Our goal here: a volume per atom of 20.57 Å³ for LaInPd2 (P6_3/mmc), within 0.08 Å³, by choosing the right pressure. All runs are done with r2SCAN in VASP. The available settings are 0, 2, 4 and 8 GPa. Nothing in between can be computed.

Our starting point is 4 GPa, with a result of 21.25 Å³.

We know that pressure lowers the volume per atom. With the current value too high, that points towards 8 GPa, and the run there gives 20.54 Å³.

The result lies within the tolerance, which completes the search.